The task is to locate the pressure for which the minimum optical phonon frequency of Zn (hcp) equals 93.28 cm⁻¹, with a tolerance of 1.00 cm⁻¹. All runs use r2SCAN in GPAW. Runs can be carried out at 0, 4, 8 and 12 GPa, and at no other settings.

A first calculation is made at 0 GPa and gives 72.11 cm⁻¹. Because the opening run at the extreme end of the range already produced a value below the target, the search could move in one direction only. At 4 GPa the result was 80.03 cm⁻¹. A straight line through the last two runs reaches the target at about 10.7 GPa. The nearest available setting is 12 GPa, which gives 93.12 cm⁻¹. With this value inside the tolerance, no further runs are needed.